Sought is the biaxial strain in the (0001) plane at which GaS (P-6m2) has a minimum direct gap of 1.13 eV (within 0.06 eV). Calculations with LDA in GPAW 26.7.0 are used for this. Runs can be performed at the following settings only: -1.5, 0, +1.5 and +3 %.

At 0 %, a value of 1.54 eV is found in the first run. Too high a value is found, but one run does not show the direction. A second run at +3 % gives 0.78 eV. From a straight line through the last two results, the target is expected near +1.6 %. The run is made at +1.5 % and gives 1.15 eV. With this, the target of 1.13 eV is met within the tolerance, and the search is ended.